Here the biaxial strain in the (001) plane is varied until the mean nearest-neighbour distance of NiCu4Ag2Pt (P4/mmm) comes to 2.5457 Å, allowing 0.0003 Å either way. Each run is a PBEsol calculation in the unnamed plane-wave code. The set of settings is fixed at -2.4, -1.2, 0, +1.2 and +2.4 %, and runs outside that set are not possible.

At 0 % the result is 2.5519 Å. The value so far is too high. Since stretching a crystal usually moves its atoms apart, the next setting to try is −1.2 %, which gives 2.5466 Å. Still short of the target, though moving the right way, so I continued to −2.4 %, which gives 2.5449 Å. The search ends without a match. Settings −2.4 % and −1.2 % are neighbours, and their results bracket 2.5457 Å, yet both fall outside the tolerance. Of the two, −2.4 % comes closest at 2.5449 Å. Interpolating linearly between them puts the target at roughly −1.8 %.